Calculations with PBEsol in VASP determine the pressure at which the lattice parameter a of MgZn4O5 (I-4m2) comes to 3.201 Å, within 0.002 Å. Runs are available only at 0, 2.5, 5 and 7.5 GPa.

Starting at 0 GPa gives a value of 3.235 Å. It is known that pressure usually shortens the lattice parameters. The value so far being too high, 2.5 GPa was chosen next and gave 3.218 Å. A linear estimate from the last two results puts the target near 5.0 GPa. The closest setting is 5 GPa, which gives 3.202 Å. This is within the tolerance. The search ends after three runs.